## Target density of YN (rock salt) and the biaxial strain in the (111) plane that yields it

This section determines the biaxial strain in the (111) plane that gives YN (rock salt) a density of 6.128 g/cm³, within 0.007 g/cm³, from LDA calculations in SIESTA. The available settings are limited to -1.5, -1, -0.5 and 0 %.

A first run at -1 % gives a value of 6.171 g/cm³. We know that stretching a crystal usually lowers its density. As the present value is too high, the search continues with 0 % and obtains 6.081 g/cm³. A straight line through the last two runs reaches the target at about -0.52 %. The nearest available setting is -0.5 %, which gives 6.125 g/cm³. The result meets the target of 6.128 g/cm³ within the tolerance, so the search stops after three runs.